I searched 13 crystals that contain nitrogen for an elastic constant C44 of 138.1 GPa, allowing 5.0 GPa either way, calculating one candidate at a time with PET-OMAD-S in UPET 0.3.1. The table below lists the formation energy of each candidate, taken from earlier calculations.

```json
[
  {"candidate": "Zr3HfN4", "structure": "P-6m2", "formation energy (eV/atom)": -1.932},
  {"candidate": "YSc2InN4", "structure": "I-4m2", "formation energy (eV/atom)": -1.414},
  {"candidate": "Sr6BiAsN2", "structure": "Fm-3m", "formation energy (eV/atom)": -0.948},
  {"candidate": "Ta3VC2N2", "structure": "P3m1", "formation energy (eV/atom)": -0.818},
  {"candidate": "AlCu2IN2", "structure": "I-4m2", "formation energy (eV/atom)": -0.063},
  {"candidate": "AlInAs2N4", "structure": "P3m1", "formation energy (eV/atom)": 0.188},
  {"candidate": "HfMo2N3", "structure": "P-3m1", "formation energy (eV/atom)": -0.803},
  {"candidate": "ScAl3N4", "structure": "Pm-3m", "formation energy (eV/atom)": -1.418},
  {"candidate": "TaW2N3", "structure": "P-6m2", "formation energy (eV/atom)": -0.654},
  {"candidate": "Y2ScGaN4", "structure": "R3m", "formation energy (eV/atom)": -1.432},
  {"candidate": "ZrHfAlN3", "structure": "I4mm", "formation energy (eV/atom)": -1.597},
  {"candidate": "Sc3GaIn3N7", "structure": "R3m", "formation energy (eV/atom)": -0.827},
  {"candidate": "Li2PbPN", "structure": "P4/mmm", "formation energy (eV/atom)": -0.022}
]
```

I chose candidates using a trend from earlier results for crystals that contain nitrogen. Within this group, a higher formation energy is mostly accompanied by a lower elastic constant C44. First I calculated Y2ScGaN4 and got 77.6 GPa. The value lies below the target, so I went on to Zr3HfN4, whose formation energy is lower (-1.932 eV/atom). It gave 138.9 GPa. The value is close enough to 138.1 GPa, so this crystal is the one I wanted, found after two runs.